Using PBE in VASP, we vary the biaxial strain in the (111) plane for InSb (zinc blende) until its strain normal to the plane comes to -1.1 %, within 0.1 %. Only the settings -2, -1, +1 and +2 % are available for runs.

The search begins with a run at -2 %, which gives 1.2 %. Our value is too high. It is known that a crystal that is stretched in a plane usually gets thinner across it. Following that, we try -1 % and obtain 0.6 %. A straight line through the two latest results hits the target at about +1.8 %. The closest setting is +2 %, with a result of -1.1 %. This is within the tolerance, so the search ends here.

The table below lists every run described above, in the order in which it was made.

```
strain (%),normal strain (%)
-2,1.2
-1,0.6
2,-1.1
```